The maximum zone-centre phonon frequency without LO shift should be 563.7 cm⁻¹, within 30.0 cm⁻¹. Candidates: 14 crystals that contain germanium, calculated in turn with MACE-MPA-0 in MACE.

The table lists the mean nearest-neighbour distance of each candidate, taken from earlier calculations.

\begin{tabular}{lrr}
\hline
candidate & structure & mean nearest-neighbour distance (Å) \\
\hline
Ge2SeS & R-3m & 2.760 \\
HfNbSi2Ge2 & C2 & 2.659 \\
MgZn2GeO4 & P3m1 & 2.009 \\
Au4SiGeSb4 & Amm2 & 2.634 \\
Ge9Sn & R3m & 2.490 \\
Si3Ge2PbC2 & P3m1 & 2.213 \\
SrScFe4Ge4 & C2/m & 2.491 \\
Si2GePbO8 & P3m1 & 1.698 \\
Mg3ZnGe2O8 & R-3m & 1.893 \\
Co3PdSi3Ge & Pm & 2.305 \\
Ge3Sn9O16 & C222 & 2.008 \\
Mn2CoCuGe2 & P-6m2 & 2.470 \\
CaGeBC & P4/nmm & 1.930 \\
MgSi2GeO7 & C2 & 1.696 \\
\hline
\end{tabular}

For crystals that contain germanium, earlier results link mean nearest-neighbour distance and maximum zone-centre phonon frequency without LO shift: where the mean nearest-neighbour distance is larger, the maximum zone-centre phonon frequency without LO shift is mostly lower. This sets the order of the search. Mn2CoCuGe2 is calculated first and gives 248.4 cm⁻¹. Too low. MgZn2GeO4, whose mean nearest-neighbour distance is 2.009 Å, is smaller in mean nearest-neighbour distance and gives 544.0 cm⁻¹. That is within the tolerance around the target of 563.7 cm⁻¹, so this crystal is the answer. The search took two runs.